# Search for the pressure that gives BaMgC2O6 (R-3c) a target band gap

Target: a band gap of 4.192 eV for BaMgC2O6 (R-3c), within 0.020 eV, reached by adjusting the pressure. Each run is a PBEsol calculation in CP2K 2026.2. Relaxation of the structures was done earlier, with PBE, a different method. Runs are restricted to the settings 0, 4, 8, 12 and 16 GPa.

A first run at 0 GPa gives 4.508 eV. An extreme setting was used first and produced a result above the target. Only one side of the range is left to search. 4 GPa gave 4.387 eV. A straight line through the two latest results meets the target at about 10.4 GPa. The setting 12 GPa is taken as nearest and gives 4.188 eV. This result lies within the tolerance, so no further runs are needed. Total: three runs.